Calculations with r2SCAN+D3(BJ), run in the unnamed plane-wave code, were used to find the share of Al replaced by Zn that brings the lattice parameter a of AlGaO3 (R-3) to 4.90 Å, allowing a deviation of 0.01 Å. For this question the available runs cover 0, 7.14, 12.5 and 25 % only.

A first calculation at 12.5 % returns 4.88 Å. That falls short of the target, but one run alone does not reveal the direction to take. A second run at 7.14 % yields 4.87 Å. By a linear estimate from the last two runs, the target should lie near 23.2 %. Using the closest available setting, 25 %, gives 4.90 Å. The result lies within the allowed deviation from the target, so the search ends after three runs.